I want to know at which biaxial strain in the (001) plane the strain normal to the plane of Mg7SiN6 (Ibam) reaches 0.8 %, within 0.2 %. I answer this with PBE calculations in VASP. The available runs cover -1.6, -0.8, +0.8 and +1.6 % and nothing in between.

Starting at +0.8 %, I obtain -0.8 %.

At this point the value was too low, and it is known that a crystal that is stretched in a plane usually gets thinner across it. Following that, I tried -0.8 %, which gave 0.8 %.

This result meets the target within the tolerance, and two runs were enough.